Search over pressure for a target volume per atom in LuInCu2 (Heusler)

For LuInCu2 (Heusler), runs with PBE in VASP 6.6.1 search for the pressure that brings the volume per atom to 15.603 Å³, within 0.100 Å³. At settings other than 0, 5, 10 and 15 GPa, no runs can be done.

A first calculation at 5 GPa returns 16.885 Å³. The value so far is too high. Since pressure lowers the volume per atom, the next run moves to 15 GPa, which gives 15.664 Å³. This falls within the tolerance, so the search for 15.603 Å³ ends with two runs.